The question is at which share of P replaced by As the linear thermal expansion coefficient at 300 K of Ca2PI (R-3m) reaches 18.97 ×10⁻⁶/K, within 0.08 ×10⁻⁶/K. Calculations with PBEsol in VASP 6.6.1 answer it. The permitted settings are 0, 33.3, 66.7 and 100 %. Runs at other settings are not possible.

Starting at 0 % gives a value of 18.49 ×10⁻⁶/K. The first setting tried was the outermost one available. The value it produced was too low. Only one direction is left open. The next run uses 66.7 % and returns 19.43 ×10⁻⁶/K. The last two runs define a straight line. It meets the target at about 34 %. At 33.3 %, the nearest setting, the value is 18.95 ×10⁻⁶/K. This value counts as a match for the target of 18.97 ×10⁻⁶/K. The search ends here.